## Searching among films that contain oxygen for a crystal with a chosen electron affinity

Which of 9 films that contain oxygen has an electron affinity of 3.338 eV, to within 0.100 eV? The electron affinity is calculated for one candidate after another with RPBE in SIESTA 5.4.2. The crystal structures used here had been relaxed beforehand with PBE. Each candidate's band gap, taken from earlier calculations, appears in the following table.

```
candidate       crystal structure    film  band gap (eV)
YTaO4(100)                   P2_1   5.2 Å          3.006
NbVO5(010)                     Cm   9.3 Å          1.708
Sc2TiSiO7(010)                 Cm   8.8 Å          3.791
SrZrO3(001)                  Pnma  11.7 Å          3.732
Ga2O3(100)                   C2/m   6.1 Å          2.111
HfSiO4(001)                I4_1/a  10.5 Å          4.540
ScAlO3(001)                  C2/m   6.4 Å          3.889
LiGeBO4(100)                  I-4   6.8 Å          3.448
Si2N2O(110)                Cmc2_1   9.4 Å          3.607
```

For films that contain oxygen, earlier results indicate that electron affinity mostly falls where band gap is larger. The search uses this to pick candidates.

The search begins with Sc2TiSiO7(010), which gives 2.276 eV. Since the result is too low, YTaO4(100) is chosen next for its smaller band gap of 3.006 eV, and it gives 3.374 eV. With 3.374 eV, YTaO4(100) meets the target after two runs.